## Finding the right strain along [0001] under uniaxial stress for the product of resistivity and mean free path of Be (hcp)

This search looks for the strain along [0001] under uniaxial stress that gives Be (hcp) a product of resistivity and mean free path of 21.97 ×10⁻¹⁶ Ω m², within 0.20 ×10⁻¹⁶ Ω m². Each run is a calculation with r2SCAN in the unnamed plane-wave code. Runs were possible at a fixed set of values, namely -2.4, -1.2, 0, +1.2 and +2.4 %.

We start at 0 %. The result is 19.26 ×10⁻¹⁶ Ω m². Too low, then. One point alone does not reveal the direction, so the next run is at +2.4 %. It returns 21.87 ×10⁻¹⁶ Ω m². It lies within the tolerance of the target. No further run is needed.